### A screen of sheets that contain sulfur for a target electron affinity

Candidates are calculated one after another until one has an electron affinity of 4.1 eV, within 0.1 eV. The pool holds 9 sheets that contain sulfur. The method is r2SCAN in GPAW 26.7.0. Earlier calculations provide the band gap for all candidates. The table gives them.

```
candidate      band gap (eV)
ZrHf3Se6S2               1.0
Zr3TeSeS4                1.1
Al3TeSeS                 2.1
ZrHf3Se5S3               1.0
ZrPt2Se2S4               1.4
Sc2Pb2S5                 0.8
Pd2Pt2TeSe4S3            1.5
Zr2HfTiS8                1.1
Hf3TiS8                  1.1
```

The choice of candidate follows a rule for sheets that contain sulfur. In earlier results, a larger band gap mostly came with a smaller electron affinity.

1. Candidate one is Hf3TiS8. The calculated value is 5.5 eV.
2. The value is too high. The search moves to a larger band gap. For Al3TeSeS, with 2.1 eV, the result is 3.8 eV.
3. The value is too low. The search moves to a smaller band gap. For Pd2Pt2TeSe4S3, with 1.5 eV, the result is 4.1 eV.

This crystal meets the target of 4.1 eV. The search ends here.